# A target elastic constant C11 among crystals of space group R-3m that contain fluorine

Here the search runs over 11 crystals of space group R-3m that contain fluorine, seeking an elastic constant C11 of 62.9 GPa within 4.0 GPa. We compute one candidate at a time, with SevenNet-0 in SevenNet. Earlier calculations give the following values of formation energy for the candidates.

\begin{tabular}{lr}
\hline
candidate & formation energy (eV/atom) \\
\hline
RbIF2 & -1.799 \\
NaIF2 & -1.701 \\
BaPbI2F2 & -1.969 \\
NaScF4 & -3.508 \\
KYF4 & -3.680 \\
SrReF6 & -2.680 \\
Sr2NF & -1.876 \\
K4LiF5 & -2.669 \\
AgSbF4 & -1.811 \\
KIF2 & -1.798 \\
BaReF6 & -2.728 \\
\hline
\end{tabular}

Among crystals of space group R-3m that contain fluorine, a higher formation energy has mostly gone together with a lower elastic constant C11 in earlier results, and we use this to choose.

For the first candidate, K4LiF5, the calculation gives 24.2 GPa.

Since this falls short, we choose a candidate with a lower formation energy, namely NaScF4 (−3.508 eV/atom). Its result is 114.1 GPa.

Too high. The next candidate, SrReF6, has a higher formation energy (−2.680 eV/atom) and gives 60.5 GPa.

The result for SrReF6, 60.5 GPa, lies within the tolerance, so we stop here.